# Finding the biaxial strain in the (001) plane that gives ZrRu (CsCl type) a target basal-plane product of resistivity and mean free path

The question is at which biaxial strain in the (001) plane the basal-plane product of resistivity and mean free path of ZrRu (CsCl type) reaches 19.98 ×10⁻¹⁶ Ω m², within 0.20 ×10⁻¹⁶ Ω m². This is answered by calculations with r2SCAN in the unnamed code. The available settings are limited to -3, -1.5, +1.5 and +3 %.

The initial run was done at −3 % and yields 15.02 ×10⁻¹⁶ Ω m². The first run was made at an extreme of the available settings, and its result was too low. Only settings on one side therefore remain, so −1.5 % was tried next. This gave 16.73 ×10⁻¹⁶ Ω m². A straight line through the last two runs reaches the target at about +1.4 %. The nearest available setting is +1.5 %, which gives 18.09 ×10⁻¹⁶ Ω m². The last step went the right way but not far enough, so +3 % is tried next. It gives 19.85 ×10⁻¹⁶ Ω m². The result is close enough to the target of 19.98 ×10⁻¹⁶ Ω m², and four runs were needed in total.